At which biaxial strain in the (0001) plane does the minimum direct gap of Al2Ga3InN6 (R3) reach 2.17 eV, within 0.01 eV? Calculations with LDA in CP2K answer this. Before these calculations, the structures were relaxed with PBEsol. Runs are possible at -3, -1.5, 0, +1.5 and +3 %, and not at any setting in between.

At 0 %, the first run yields 2.03 eV. The value is too low, but one run alone does not show the direction. A run at +1.5 % follows and gives 1.82 eV. The last two results, joined by a straight line, reach the target at about -1.0 %. A run at -1.5 %, the nearest setting, gives 2.17 eV. This is close enough to the target to fall within the tolerance, and the search finishes with three runs.